For 10 films with (110) faces, the question is which one has an ionisation energy of 6.778 eV within 0.080 eV. Runs use r2SCAN with the unnamed plane-wave code, one crystal at a time.

The table lists the band gap of every candidate, taken from earlier calculations.

```
candidate	crystal structure	film	band gap (eV)
InAs(110)	zinc blende	6.5 Å	0.7
ScAlN2(110)	P4/mmm	15.0 Å	1.5
Mg2C(110)	antifluorite	7.7 Å	0.5
SrCaTe2(110)	P4/mmm	12.9 Å	2.2
BiAsSe(110)	Pnma	8.7 Å	1.1
InSb(110)	zinc blende	9.3 Å	1.0
CdSe(110)	zinc blende	11.0 Å	1.7
MgZn2O3(110)	Cmc2_1	9.7 Å	2.4
SrF2(110)	fluorite	10.4 Å	6.3
Mg2SbN3(110)	Cmc2_1	15.4 Å	1.6
```

The candidates are films with (110) faces. Earlier results for films with (110) faces indicate that a larger band gap mostly comes with a higher ionisation energy, and this guides which candidate is tried.

The search begins with Mg2SbN3(110), whose ionisation energy comes out at 5.623 eV. This is too low, so a crystal with a larger band gap is next: MgZn2O3(110), with 2.4 eV. It gives 5.800 eV. The result falls short of the target. Next is SrF2(110), whose band gap is larger at 6.3 eV, and it gives 6.792 eV. This crystal is the one that was looked for. No further candidates are checked.